Which of these 10 crystals that contain aluminium has a formation energy of -0.42 eV/atom, within 0.10 eV/atom? The formation energy is calculated for one candidate at a time with LDA in the unnamed code. The mean atomic mass of each candidate is known in advance and listed here.

| candidate | structure | mean atomic mass (u) |
|---|---|---|
| ScAlGa2S6 | R3 | 40 |
| AlCo2Mo | Heusler | 60 |
| Sc2AlInO6 | R3 | 33 |
| ScAlGa2O6 | R3 | 31 |
| BaZrAl2O6 | R32 | 38 |
| La2AlGaNi8 | P-6m2 | 70 |
| NbAlSiGeO8 | I-4m2 | 29 |
| ScAlGaInO6 | R3 | 35 |
| MnAlNiAu | Pmmm | 84 |
| Al2In4PN5 | P3m1 | 51 |

For crystals that contain aluminium, the mean atomic mass and the formation energy have mostly risen together in earlier results. So we pick candidates with that in mind. We start with Sc2AlInO6 and get -3.23 eV/atom. That is below the target. A crystal with a higher mean atomic mass should help, so La2AlGaNi8 (70 u) is next, giving -0.42 eV/atom. That fits the target of -0.42 eV/atom. The crystal is found after two runs.